Calculations with PBEsol in VASP are used to locate the shear strain between [010] and [100] at which TaNbO5 (P2/m) has a mean nearest-neighbour distance of 1.8942 Å, within 0.0005 Å. Calculations are available only at 0, +1.12, +2.25 and +3.38 %.

The initial run is made at 0 % and gives 1.9270 Å. A value that is too high at the extreme setting of the range leaves only one direction open. The search continued with +1.12 % and obtained 1.9264 Å. The result approached the target but did not reach it. A further step to +2.25 % gives 1.8955 Å. The direction was right, but the step fell short, so the search proceeds to +3.38 %. The result is 1.8932 Å. Between +2.25 % and +3.38 % no further setting is available, and neither of their results lies within the tolerance of the target value. The target, 1.8942 Å, would be reached at about +2.9 % on a straight line between them. The closest result is that of +3.38 %, 1.8932 Å.